This part of the data set records a search for the biaxial strain in the (100) plane that brings the volume per atom of YNbO4 (P2_1) to 11.628 Å³, to within 0.020 Å³, using calculations with PBEsol in VASP 6.6.1. Because runs are possible only at -2.4, -1.6, -0.8 and 0 %, any setting outside this list lies beyond what the data set can address.

At -1.6 %, the starting point, the calculation yields 11.520 Å³. The result up to here was too low. Given that stretching a crystal usually gives it more volume, the appropriate next setting was -0.8 %, and it gave 11.637 Å³.

This is within the tolerance of the target, so the search ended here after two runs. If the runs are interpolated, exactly 11.628 Å³ is expected at about -0.862 %.